Using tblite and GFN1-xTB, a series of runs was performed on CuCl (wurtzite) to locate the strain along [1-100] under uniaxial stress at which its transverse strain equals −0.66 % within 0.06 %. The available settings are limited to -1.6, -0.8, +0.8 and +1.6 %.

The first run, at +0.8 %, gives −0.32 %. So far the value is too high. It is known that a crystal that is stretched in one direction usually shrinks across it. The search therefore continues with +1.6 %, and the result is −0.64 %. This agrees with the target of −0.66 % within the tolerance, and the search ends after two runs.